This search covers 10 films that contain lead. The target is an electron affinity of 3.86 eV, with a tolerance of 0.05 eV, and I calculate the candidates singly with PBEsol in GPAW. The table below gives the band gap of each candidate, as known from earlier calculations.

\begin{tabular}{lrrr}
\hline
candidate & crystal structure & film & band gap (eV) \\
\hline
HfPbO3(001) & Pnma & 8.7 Å & 1.902 \\
BaSnPbO4(001) & – & 13 Å, Pb at the surface & 2.324 \\
Pb3TeSe2(110) & P2/m & 3.8 Å & 0.239 \\
Ge3Pb2Te5(11-20) & – & 10 Å, Pb at the surface & 0.182 \\
Ca2PbF6(10-10) & P-3m1 & 13.7 Å & 4.672 \\
CdPbO2(010) & P2\_1/m & 6.0 Å & 1.944 \\
Pb5TeSe4(100) & C2/m & 6.3 Å & 0.479 \\
Pb3Te2Se(110) & I4/mmm & 9.5 Å & 0.608 \\
CdSnPbTe3(11-20) & P3m1 & 4.4 Å & 0.797 \\
SnPb3Te2Se2(100) & C2/m & 14.4 Å & 0.294 \\
\hline
\end{tabular}

I used a trend from earlier results for films that contain lead. Those with a larger band gap mostly have a smaller electron affinity.

1. The first calculation, for BaSnPbO4(001), gives 2.87 eV.
2. The value is below the target. I therefore chose SnPb3Te2Se2(100), with its smaller band gap of 0.294 eV, and got 3.69 eV.
3. Since the result is too low, I moved to Ge3Pb2Te5(11-20), whose band gap is smaller at 0.182 eV. The result is 3.85 eV.

This crystal is the one that matches the target of 3.86 eV, so the search is complete.